## Determination of the biaxial strain in the (001) plane that gave ThSn3 (Cu3Au type) the wanted maximum zone-centre phonon frequency without LO shift

The task was to find the biaxial strain in the (001) plane at which the maximum zone-centre phonon frequency without LO shift of ThSn3 (Cu3Au type) reached 150 cm⁻¹, within 1 cm⁻¹. This was determined with PET-MAD-S 1.6 calculations in UPET 0.3.1. The calculations could be set up at -3, -2, -1 and 0 % and at no other settings.

The starting point was 0 %. The result was 137 cm⁻¹. Since the first run was already at the limit of the range and gave too low a value, the remaining settings all lay in one direction. −1 % was selected next. Result: 140 cm⁻¹.

The change was in the right direction but too small. A run further on, at −2 %, gave 144 cm⁻¹. By linear estimate from the two latest runs, the target lay near −3.5 %. The next run used −3 % and gave 149 cm⁻¹. This was within the tolerance, and the search ended after four runs.